Goal: find among 15 crystals of space group I4/mmm a crystal whose mean nearest-neighbour distance is 2.080 Å, within 0.030 Å. Each candidate was calculated separately with r2SCAN in the unnamed plane-wave code. For each candidate, the mean atomic mass was known beforehand:

\begin{tabular}{lr}
\hline
candidate & mean atomic mass (u) \\
\hline
As2SeO2 & 52 \\
NbGe2 & 79 \\
AlRe2 & 133 \\
TaPd8 & 115 \\
CrN & 33 \\
YNi2B2C & 40 \\
Nb8Ru & 94 \\
KNi2Se2 & 63 \\
Na2La2Sn3O10 & 49 \\
MnCo5Pt2 & 92 \\
Ba4Hf2TiNbO12 & 62 \\
Nb2O5 & 38 \\
MnCo5Pd2 & 70 \\
Sr2Ti2P2OF2 & 43 \\
YRu2Si2 & 69 \\
\hline
\end{tabular}

We used a trend from earlier results for crystals of space group I4/mmm: those with a higher mean atomic mass mostly have a larger mean nearest-neighbour distance. First calculated was YRu2Si2, with a mean nearest-neighbour distance of 2.523 Å. Since the result was too high, we chose Nb2O5, with a lower mean atomic mass (38 u). Its result was 1.908 Å. A straight line through the last two results put the target at a mean atomic mass of about 47 u. The nearest remaining candidate was Na2La2Sn3O10 (49 u), which gave 2.086 Å. It was within the tolerance, so this crystal was the one sought and the search stopped.